### Finding the biaxial strain in the (110) plane that gives Zr2Hf2NbN5 (I4/mmm) a target volume per atom

Target: a volume per atom of 12.08 Å³ for Zr2Hf2NbN5 (I4/mmm), within 0.04 Å³. Setting varied: biaxial strain in the (110) plane. Each run is calculated with PBE in VASP. The set of permitted settings is limited to -2, -1, 0, +1 and +2 %.

At 0 %, the first run yields 11.68 Å³. It is known that stretching a crystal usually gives it more volume. As the value so far is too low, +1 % is the appropriate next setting. It yields 11.88 Å³. A straight line through the last two runs reaches the target at about +2.0 %. The nearest available setting is +2 %, which gives 12.07 Å³. The result matches the target 12.08 Å³ within the tolerance, so no further runs are needed.

The complete sequence of runs, as performed, is given in the table that follows.

```
strain (%)  volume per atom (Å³)
0                          11.68
1                          11.88
2                          12.07
```